The question for Al2AsP (R-3m) is this: at which biaxial strain in the (0001) plane does its Fermi velocity come to 6.8 ×10⁵ m/s, within 0.1 ×10⁵ m/s? Calculations with PBE in SIESTA 5.4.2 will tell us. Here the choice is limited: a run can be performed at -1, 0, +1 and +2 %, and at no other setting.

We begin at +2 %, where the calculation yields 6.6 ×10⁵ m/s.

The first run was made at one end of the range of settings, and its value came out too low. Only settings on one side of it are left to try, so we turn next to 0 %, which gives 7.1 ×10⁵ m/s.

A linear estimate from the last two runs places the target near +1.2 %. The nearest setting we can use is +1 %, and there the calculation gives 6.8 ×10⁵ m/s.

The result therefore lies close enough to the target of 6.8 ×10⁵ m/s, and we stop after three runs.